Among 9 crystals of space group P3m1, we seek one with a maximum zone-centre phonon frequency without LO shift of 391.22 cm⁻¹ within 20.00 cm⁻¹. The calculations use r2SCAN as implemented in the unnamed plane-wave code, one candidate at a time. Earlier calculations give the bulk modulus of each candidate, as listed below.

\begin{tabular}{lr}
\hline
candidate & bulk modulus (GPa) \\
\hline
TiVCN & 295.70 \\
Ge5Sn7 & 50.80 \\
Al3CuIr & 144.84 \\
AgPt2Ru & 218.90 \\
YScInN3 & 186.24 \\
TiV2MoN4 & 334.34 \\
SiGe7 & 74.87 \\
WMoC & 309.56 \\
Ge11Sn & 66.24 \\
\hline
\end{tabular}

Among crystals of space group P3m1, those with a higher bulk modulus mostly have a higher maximum zone-centre phonon frequency without LO shift, according to earlier results. The search uses this trend.

1. The first candidate is YScInN3. Its maximum zone-centre phonon frequency without LO shift comes out as 604.18 cm⁻¹.
2. The value lies above the target, so we move to a lower bulk modulus. Ge11Sn has 66.24 GPa and gives 287.40 cm⁻¹.
3. Fitting a straight line to the last two results gives a bulk modulus of about 105.57 GPa. Of the candidates left, SiGe7 lies closest with 74.87 GPa. The calculation returns 401.69 cm⁻¹.

With this result inside the tolerance, the search identifies this crystal and stops.